Question: at what strain along [1-100] under uniaxial stress does the density of Ti (P6/mmm) reach 4.60 g/cm³, within 0.01 g/cm³? I answered this with PET-MAD-S 1.6 calculations in UPET. The setting can only take the values -2.4, -1.2, 0, +1.2 and +2.4 %.

The initial calculation at -2.4 % gives 4.70 g/cm³. The last value is too high, and stretching a crystal usually lowers its density. The next setting is therefore -1.2 %, with a result of 4.67 g/cm³. A straight line through the last two runs hits the target at about +1.6 %. The nearest available setting is +1.2 %, which gives 4.62 g/cm³. The last two runs, joined by a straight line, reach the target at roughly +2.2 %. At +2.4 %, the nearest possible setting, the result is 4.59 g/cm³. The target was 4.60 g/cm³, and this result is within the tolerance, which ends the search.